Calculations with rev-vdW-DF2 in VASP 6.6.1 were used to determine the pressure at which CdSnTe2 (P-6m2) attains a density of 5.846 g/cm³, within 0.100 g/cm³. Only the settings 0, 2, 4 and 6 GPa are accessible in the present set of runs.

Starting from 0 GPa, we obtain 5.217 g/cm³. At this stage the result was too low. It is known that pressure raises the density, so 2 GPa was chosen next, giving 5.800 g/cm³. This lies within the tolerance, and the search for 5.846 g/cm³ ended after two runs.